## The thickness of a film with (110) faces at which NaCl (rock salt) reaches the electron affinity I was after

My question here is simple: what thickness of a film with (110) faces brings the electron affinity of NaCl (rock salt) to 1.839 eV, give or take 0.005 eV? To find out, I ran PBEsol calculations in GPAW 26.7.0. Only the following settings could be computed: 4, 9.9, 15.8 and 21.8 Å.

The first calculation, at 15.8 Å, comes out at 1.868 eV.

The result is too high, and I do not yet know which way to turn. At 4 Å, I get 1.937 eV.

That step went the wrong way, so I tried 21.8 Å, on the other side. It gives 1.842 eV.

At 21.8 Å, the result of 1.842 eV is close enough to 1.839 eV. It took three runs.